Among 13 crystals of space group C2/m, one with a volume per atom of 27.97 Å³ within 0.60 Å³ is sought. PBEsol calculations in GPAW 26.7.0 treat one candidate at a time.

The candidates and their mean atomic masses, known in advance:

| candidate | mean atomic mass (u) |
|---|---|
| Al3Ni | 34.9 |
| LuScTi2O7 | 38.9 |
| LiAg3Se2 | 81.4 |
| AlGa | 48.4 |
| CaScGa8 | 64.3 |
| AlGaTe3 | 95.9 |
| Na2ZnSnO4 | 36.8 |
| Ta2Nb2Mo2C3 | 86.2 |
| W2Si3Ge | 87.4 |
| Ge6Te3Se2S | 84.0 |
| Ge3SnSe4 | 81.6 |
| Cu6Ag | 69.9 |
| Pb4TeSeS2 | 137.4 |

The candidates are crystals of space group C2/m. Earlier results for crystals of space group C2/m indicate that a higher mean atomic mass mostly comes with a larger volume per atom, and this guides which candidate is tried.

The first candidate is W2Si3Ge, with a volume per atom of 13.79 Å³. This is too low, so a crystal with a higher mean atomic mass is next: Pb4TeSeS2, with 137.4 u. It gives 28.02 Å³. With this result the crystal meets the target of 27.97 Å³, after two runs in all.